### Finding the biaxial strain in the (001) plane that gives Li2HfO3 (C2/m) a desired maximum zone-centre phonon frequency without LO shift

This section seeks the biaxial strain in the (001) plane at which Li2HfO3 (C2/m) attains a maximum zone-centre phonon frequency without LO shift of 658.5 cm⁻¹, to within 1.0 cm⁻¹, using LDA as implemented in VASP. Calculations are available only at 0, +1, +2 and +3 %, so the answer can be given only in terms of these settings.

The first run, at 0 %, gives 668.1 cm⁻¹.

With the first run at one end of the range producing a value that was too high, only settings lying on one side were left to examine. Of these, +1 % came next, and the result was 658.0 cm⁻¹. This lies within the tolerance of the target, and the search therefore ends here.